# Biaxial strain in the (0001) plane required for a given mean nearest-neighbour distance of TiO (P-62m)

This search looks for the biaxial strain in the (0001) plane that gives TiO (P-62m) a mean nearest-neighbour distance of 1.9478 Å, allowing 0.0020 Å. All runs are done in tblite 0.8.0 with GFN1-xTB. Runs are possible only at the following settings: -1.5, -0.75, 0, +0.75 and +1.5 %.

At +0.75 %, the first calculation yields 1.9578 Å. With the result too high, the search turns to the side indicated by physics: stretching a crystal usually moves its atoms apart. Accordingly, 0 % is run next and returns 1.9480 Å. The result matches 1.9478 Å within the tolerance. The search ends here.